We looked for the pressure that brings the Poisson's ratio of CaF2 (fluorite) to 0.3103, with a tolerance of 0.0030, using PET-OMAD-S in UPET. The calculations could be done at 0, 4, 8 and 16 GPa only.

At 0 GPa, the result is 0.2766. The value from the first run, at the extreme setting, was too low. With only one direction left to go, we moved on to 4 GPa. This run gave 0.3006.

Since the last step helped but did not reach the target, we continued to 16 GPa, which gives 0.3420. From a straight line through the last two runs we expect the target at about 6.8 GPa. The nearest setting is 8 GPa, giving 0.3108. We stopped here, since this result is within the tolerance. In total the search took four runs.